The target is a density of 6.44 g/cm³ for SnSb2O4 (R-3m), with a tolerance of 0.01 g/cm³. The setting varied is the pressure. Each run uses r2SCAN+D3(BJ) in the unnamed code. Calculations could be carried out at 0, 0.5, 1 and 2 GPa and at no other settings.

The first run, at 1 GPa, gives 6.55 g/cm³. The result so far is too high. It is known that pressure raises the density. The next run therefore uses 0 GPa. It gives 6.44 g/cm³. This value meets the target of 6.44 g/cm³ within the tolerance. The search is complete.